Searching crystals that contain hafnium for a target band gap

We search 13 crystals that contain hafnium for a band gap of 0.825 eV within 0.080 eV, calculating each candidate separately with optB88-vdW in CP2K. Before these calculations, we relax all crystal structures with PBE+D3(BJ). The following table gives the known mean atomic mass for all candidates.

| candidate | structure | mean atomic mass (u) |
|---|---|---|
| Hf2Se3S | P3m1 | 104.3 |
| Hf2TeSeS2 | P3m1 | 104.6 |
| Zr2Hf2Te3Se5 | Pm | 109.8 |
| ZrHfSn2S8 | Pm | 63.6 |
| HfMoS4 | P-6m2 | 67.1 |
| ZrHf3Se8 | P2/m | 104.9 |
| ZrHfN2Cl2 | R3m | 61.4 |
| HfSnSe2S2 | Pm | 86.5 |
| ZrHf3N4Cl4 | Cm | 68.7 |
| ZrHfSnS6 | P3m1 | 64.5 |
| Hf3TeSe2S3 | P31m | 101.9 |
| HfSnTe2S2 | P3m1 | 102.8 |
| ZrHfTaSe6 | Cm | 102.7 |

Among crystals that contain hafnium, a higher mean atomic mass mostly goes with a smaller band gap, according to earlier results. The search uses this to pick candidates. Hf2TeSeS2 comes first and gives a band gap of 0.000 eV. That is too low, so the next candidate has a lower mean atomic mass: HfSnSe2S2, at 86.5 u. It gives 0.000 eV. Since the value is too low, we move to a lower mean atomic mass and calculate ZrHfSnS6 (64.5 u), which yields 0.782 eV. With this result inside the tolerance, the search is complete.